## Searching crystals of three elements for a given mean nearest-neighbour distance

Using MACE-MPA-0 in MACE, I calculate the mean nearest-neighbour distance of one candidate at a time until one of 9 crystals of three elements reaches 2.11 Å, within 0.03 Å. As a guide, here is the known mean atomic mass of each candidate.

```
candidate,mean atomic mass (u)
Cr3FeSi4 (R3),40.52
LiTiO2 (P-3m1),21.70
LiAl2Pd (Heusler),41.83
Pb6SeS5 (C2/m),123.54
BPC2 (P222_1),16.45
CdSnO3 (Cm),55.82
Li4ZnP2 (R-3m),22.16
Mg3ZnSe4 (P-6m2),56.77
MnAl2B6 (R-3m),19.31
```

I choose the next candidate using a trend from earlier results: in crystals of three elements, a higher mean atomic mass mostly comes with a larger mean nearest-neighbour distance.

First I calculate Li4ZnP2, which gives 2.42 Å. To bring the value down, I go to a crystal with a lower mean atomic mass: MnAl2B6 (19.31 u). It gives 1.90 Å. To bring the value up, I go to a crystal with a higher mean atomic mass: LiTiO2 (21.70 u). It gives 2.09 Å. With this crystal I have found the one with 2.11 Å, after three runs in all.